Crystals that contain oxygen: selection by minimum direct gap

Which of 10 crystals that contain oxygen has a minimum direct gap of 3.28 eV, within 0.09 eV? The minimum direct gap is calculated with PBEsol+D3(BJ) in the unnamed code, one candidate at a time. The table below lists the volume per atom for each candidate, taken from earlier calculations.

```
candidate                  volume per atom (Å³)
ScGaO3 (R32)                             10.466
Mg2TiO4 (spinel)                         10.289
KNbO3 (P4mm)                             12.549
TiO2 (Fd-3m)                             23.946
Al2O3 (R3m)                               8.963
Al2O3 (C2/m)                              9.276
SrSnO3 (cubic perovskite)                13.135
Mg2ZnO3 (P-3m1)                           9.238
MgO2 (Pa-3)                               9.265
ScZnGaO4 (R3m)                           11.046
```

Previous calculations on crystals that contain oxygen show a tendency for the minimum direct gap to be smaller when the volume per atom is larger, and this informs the selection.

The search begins with SrSnO3. Its minimum direct gap is calculated as 2.46 eV. The result falls short of the target, so the search turns to a smaller volume per atom. With Mg2ZnO3, whose volume per atom is 9.238 Å³, the value is 3.32 eV. This crystal is the one sought, and the search ends here.